## Searching among crystals that contain tungsten for a target formation energy

The aim is to find which of 10 crystals that contain tungsten has a formation energy of -1.03 eV/atom, within 0.02 eV/atom. The formation energy is calculated for one candidate at a time with r2SCAN+D3(BJ) in GPAW 26.7.0.

For every candidate, the mean atomic mass is known beforehand, as shown below.

| candidate | structure | mean atomic mass (u) |
|---|---|---|
| Ti2WMoS8 | Pm | 53 |
| W3MoSeS7 | P3m1 | 79 |
| NbWTe2S2 | Cm | 99 |
| WGe2 | I4/mmm | 110 |
| TaW3Se8 | Pmm2 | 114 |
| W3MoTe2Se5S | Pm | 111 |
| WMoS4 | Cm | 68 |
| NbWTe2Se2 | P3m1 | 115 |
| W2SeS3 | Pmm2 | 90 |
| TaWSe2S2 | Pm | 98 |

The choice was guided by earlier results for crystals that contain tungsten, among which those with a higher mean atomic mass mostly also have a higher formation energy.

W3MoSeS7 is calculated first, with a result of -0.98 eV/atom.

Because this is too high, we move to a lower mean atomic mass and calculate WMoS4, whose mean atomic mass is 68 u. This gives -1.04 eV/atom.

This crystal meets the target within the tolerance, which ended the search after two runs.